Here is the question. At which biaxial strain in the (0001) plane does the volume per atom of Al2GaInSb4 (P3m1) reach 30.21 Å³, within 0.07 Å³? We answer it with PET-MAD-S 1.6 calculations in UPET. There are runs at -3, -2, -1 and 0 %. Those are the only settings we can use.

At 0 %, the first run gives 30.68 Å³. Right now we are too high. From physics, stretching a crystal usually gives it more volume. So the next run should use −2 %. That run gives 29.76 Å³.

From a straight line through the last two runs, the target sits at roughly −1.0 %. Running at −1 %, the closest option, gives 30.22 Å³. This meets the target 30.21 Å³ within the tolerance. No more runs are needed.

All the runs are collected in the table that follows. The order is the order in which they were made.

| strain (%) | volume per atom (Å³) |
|---|---|
| 0 | 30.68 |
| −2 | 29.76 |
| −1 | 30.22 |